**Progress report: searching crystals that contain aluminium for a chosen formation energy**

The question is which of 13 crystals that contain aluminium has a formation energy of -0.6917 eV/atom, within 0.1000 eV/atom. We calculate the formation energy with r2SCAN in the unnamed code, one candidate at a time.

For each candidate we already know the mean atomic mass, as shown below.

```
candidate,mean atomic mass (u)
AlCoCuRu (P4mm),63
Al2AsP (P-6m2),40
Al3Ni2Rh (P4/mmm),50
AlCuRu2 (Heusler),73
Sc4AlInN6 (Cmmm),34
AlP (rock salt),29
Al4CoNiRu2 (I4/mmm),53
ScAlIn2O6 (C2/m),40
CaZrAl2O6 (R32),28
AlSb (Cm),74
Al5Co2NiIr2 (P2/m),70
Al2O3 (Cmc2_1),20
LaAlO3 (R-3c),43
```

A useful guide comes from earlier results for crystals that contain aluminium: where the mean atomic mass is higher, the formation energy is mostly higher as well.

Our first calculation was for ScAlIn2O6. Its formation energy is -2.5954 eV/atom. The result is below the target, which points to a crystal with a higher mean atomic mass. Next is AlCoCuRu (63 u), giving -0.0873 eV/atom. A linear estimate from the two most recent results gives a mean atomic mass of about 57 u. The nearest remaining crystal is Al4CoNiRu2, with 53 u, and it gives -0.6743 eV/atom. With this value inside the tolerance, the search is complete and this crystal is the answer.